Here we search for one setting. What share of In replaced by Al brings the lattice parameter c of GaIn4As5 (Cm) to 17.1234 Å? We accept any result within 0.0500 Å. The runs use VASP 6.6.1 with r2SCAN. Keep in mind that we cannot pick any setting we like. Runs exist for 0, 37.5, 62.5, 75 and 100 % and nothing else.

We begin with a run at 75 %. It returns 16.7740 Å.

Too low. We need a second point to see which way the value moves. At 100 % it is 16.5220 Å.

From a straight line through the last two results, we expect the target near 40 %. The nearest setting on offer is 37.5 %. There we get 17.1571 Å.

That is within the tolerance, so the search ends.